We searched for the strain along [100] under uniaxial stress at which the volume per atom of MgSiN2 (Pna2_1) equals 10.774 Å³ to within 0.010 Å³. All runs used PBE as implemented in VASP 6.6.1. Calculations are available only at -2, -1, 0, +1 and +2 %.

A first calculation at 0 % yielded 10.833 Å³. So far the result is too high. It is known that stretching a crystal usually gives it more volume. The search therefore moves to -1 %. There the value is 10.780 Å³. With 10.780 Å³ at -1 %, the target was reached.